To find the biaxial strain in the (001) plane that brings the mean nearest-neighbour distance of GaAlP2 (P-4m2) to 2.4155 Å (tolerance 0.0010 Å), we ran a series of GFN1-xTB calculations in tblite. Within this study, runs can be made at -1, 0, +1 and +2 % and at no other setting.

Our initial setting of 0 % gives 2.4079 Å. At this stage the result was too low. It is known that stretching a crystal usually moves its atoms apart, so +2 % was chosen next, giving 2.4240 Å. The linear estimate from the last two runs is about +0.9 %. Choosing the nearest setting, +1 %, gives 2.4160 Å. This meets the target: at +1 %, the value is 2.4160 Å, after three runs in total.